From 8 films with (001) faces that contain boron, a crystal is to be identified whose surface energy is 3.9 J/m², within 0.1 J/m². The surface energy is obtained one candidate at a time from PET-MAD-S 1.6 calculations in UPET 0.3.1.

The mean nearest-neighbour distance of each candidate is known from earlier calculations and is listed below.

```
candidate     crystal structure    film  mean nearest-neighbour distance (Å)
WB(001)                    Cmcm   6.2 Å                               2.0407
ZrB12(001)                Fm-3m   7.4 Å                               1.7322
Pd3B(001)                  Pnma   9.7 Å                               2.0945
ThRu2B2(001)               Fddd  10.0 Å                               2.1872
Co2MoB4(001)               Immm   6.2 Å                               1.9197
LaB12(001)                Fm-3m   7.6 Å                               1.7510
TaB(001)                   Cmcm   9.4 Å                               2.0816
ScB12(001)                Fm-3m   7.4 Å                               1.7254
```

The choice is guided by earlier results for films with (001) faces that contain boron: where the mean nearest-neighbour distance is larger, the surface energy mostly takes a smaller value.

Starting with WB(001), the calculated surface energy is 3.5 J/m².

As the value falls short of the target, the next candidate should have a smaller mean nearest-neighbour distance. This is Co2MoB4(001), at 1.9197 Å, which gives 2.5 J/m².

Against the rule of thumb, the result for Co2MoB4(001) lies further from the target. Evidently the mean nearest-neighbour distance does not account for everything, and the search goes on. To raise the result, the search moves to a smaller mean nearest-neighbour distance: ScB12(001), with 1.7254 Å, gives 3.8 J/m².

This crystal therefore satisfies the condition, and the search ends after three runs.